**Finding the pressure that sets the volume per atom of SiGe2C (P3m1)**

For SiGe2C (P3m1), the pressure is adjusted until the volume per atom comes to 17.0 Å³, within 0.1 Å³. The volume per atom is calculated with r2SCAN in GPAW 26.7.0. Runs are available only at 0, 4, 8, 12 and 16 GPa.

The first run, at 0 GPa, gives 17.9 Å³. The last result was too high. The next setting was chosen on the side indicated by a known effect. That effect is that pressure lowers the volume per atom. With 8 GPa, the value is 16.6 Å³. The last two runs, joined by a straight line, point to about 5.5 GPa. The next run is at 4 GPa, the nearest setting. It gives 17.2 Å³. No available setting reaches 17.0 Å³ within the tolerance. The bracketing neighbours are 4 GPa and 8 GPa. The closest result is 17.2 Å³, from 4 GPa. A straight line through both results crosses the target at roughly 5.3 GPa.